At which biaxial strain in the (010) plane does the volume per atom of Na2CuF4 (P2_1/c) reach 12.572 Å³, within 0.020 Å³? Answered by PBEsol calculations in GPAW 26.7.0. Only -1.2, 0, +1.2 and +2.4 % are available as settings.

First run at 0 %: 12.275 Å³. The result so far is too low, and stretching a crystal usually gives it more volume. +1.2 % is therefore next and gives 12.425 Å³. A straight line through the last two results points to about +2.4 %. +2.4 % is the nearest setting and gives 12.581 Å³. The target of 12.572 Å³ is met within tolerance, so the search stops here.

The runs are collected in the table below, earliest first.

| strain (%) | volume per atom (Å³) |
|---|---|
| 0 | 12.275 |
| 1.2 | 12.425 |
| 2.4 | 12.581 |